Among 14 crystals that contain nickel, a crystal with a quasiparticle mass enhancement of 1.50, within 0.02, is sought. Candidates are calculated one after another with PBEsol+DMFT, using w2dynamics. Structural relaxation had been performed separately, with r2SCAN, before the values reported here were computed. DMFT describes the paramagnet at 600 K. Earlier calculations provide the maximum lasting d-shell moment for every candidate. These values are given in the following table.

```
candidate                  max. lasting moment of a d shell (μB)
Ni2PtSi4 (R-3m)                                             0.00
Al7Ni5Pt2 (P2/m)                                            0.04
BaNiIr2 (R3m)                                               0.17
Ni3C (R-3c)                                                 0.06
NbNi (Pmma)                                                 0.15
SrCaNi8Sn4 (I422)                                           0.07
SrNi2O6 (P-31m)                                             0.13
Ni2Ir2SiGe (P4mm)                                           0.10
NiBiO3 (cubic perovskite)                                   0.50
Al7Co4NiPt2 (Pm)                                            0.38
Ni4Ir5 (I4/mmm)                                             0.18
Al2Ni5Cu (I4/mmm)                                           0.13
TiNi4Ge3 (Im-3m)                                            0.28
GaNi4Ge3 (Im-3m)                                            0.04
```

Earlier results for crystals that contain nickel show that those with a larger maximum lasting d-shell moment mostly have a larger quasiparticle mass enhancement. This guides the choice of candidates. Beginning with SrCaNi8Sn4, the calculation yields a quasiparticle mass enhancement of 1.36. Because the result lies below the target, the choice falls on a crystal with a larger maximum lasting d-shell moment, namely Al2Ni5Cu (0.13 μB). The calculated value is 1.51. This satisfies the tolerance, so the crystal is the one sought. The search required two runs in total.